The aim was to find, among 14 crystals with the spinel structure that contain oxygen, a crystal whose volume per atom equals 9.5 Å³ to within 0.1 Å³. Each candidate was calculated in turn using PBEsol in VASP.

The mean atomic mass of every candidate is known in advance and is given in the following table.

\begin{tabular}{lr}
\hline
candidate & mean atomic mass (u) \\
\hline
Mn2SiO4 & 28.85 \\
Cu2SiO4 & 31.31 \\
Zn2SiO4 & 31.83 \\
MgIn2O4 & 45.42 \\
PdRh2O4 & 53.75 \\
Mg2SiO4 & 20.10 \\
Ga2CdO4 & 45.12 \\
Li2WO4 & 37.39 \\
Ti2MnO4 & 30.67 \\
AlRu2O4 & 41.87 \\
Sc2CdO4 & 38.05 \\
Co2NiO4 & 34.37 \\
NaW2O4 & 64.95 \\
MgFe2O4 & 28.57 \\
\hline
\end{tabular}

In previous work on crystals with the spinel structure that contain oxygen, crystals with a higher mean atomic mass were found for the most part to have a larger volume per atom. This observation informed the order in which candidates were examined.

MgFe2O4 was calculated first, with a volume per atom of 10.5 Å³. With the result above the target, the search moved to Mg2SiO4, whose mean atomic mass is lower at 20.10 u, and obtained 9.4 Å³. As the value lies within the tolerance, this is the crystal sought, found after two runs.